**Y2O3 (R-3c): finding the right biaxial strain in the (0001) plane for a target band gap**

Looking for the biaxial strain in the (0001) plane that puts the band gap of Y2O3 (R-3c) at 4.481 eV to within 0.020 eV, using PBEsol calculations in FLEUR. The crystal structures were relaxed beforehand with PBE. The available settings are limited to -1.5, -0.75, 0, +0.75 and +1.5 %, and the answer must be sought among these.

We started at +0.75 % and got 4.274 eV. That falls short, but one run isn't enough to pick a direction. At 0 % we get 4.374 eV. Drawing a straight line through the last two points puts the target near −0.80 %. So next is −0.75 %: 4.470 eV. That matches 4.481 eV within the tolerance. Search finished.